Finding a crystal with the right Young's modulus among crystals of space group P4/mmm

Here there are 13 crystals of space group P4/mmm, and the goal is the one whose Young's modulus comes to 322.67 GPa, within 10.00 GPa. Each candidate is calculated separately with PET-OMat-S, using UPET 0.3.1.

From earlier calculations we already know the mean nearest-neighbour distance of each candidate, which is listed here:

\begin{tabular}{lr}
\hline
candidate & mean nearest-neighbour distance (Å) \\
\hline
La3ScAl2O9 & 2.076 \\
Al4NiPd & 2.491 \\
W3MoO12 & 1.920 \\
CaMgSn2 & 3.295 \\
Fe9Co5Ni2 & 2.458 \\
Sc2Ga8Cu & 2.716 \\
PtWMo2 & 2.793 \\
Al4Ni3Rh & 2.509 \\
Al3Cu2Ru & 2.582 \\
NbCo2Ru & 2.639 \\
MoTeO6 & 1.905 \\
Ba2TaRuO6 & 2.171 \\
In4AgAu & 2.905 \\
\hline
\end{tabular}

So, going by earlier results for crystals of space group P4/mmm, a larger mean nearest-neighbour distance mostly means a lower Young's modulus, and that is how the candidate is chosen. Our first pick is CaMgSn2. It comes out at 47.67 GPa. The value is too low. The next choice is therefore La3ScAl2O9, which has a smaller mean nearest-neighbour distance of 2.076 Å, and its result is 153.96 GPa. Since that is too low, MoTeO6, with a smaller mean nearest-neighbour distance of 1.905 Å, is next. Result: 319.28 GPa. So the search stops here, since this crystal is the one we were after, found after three runs.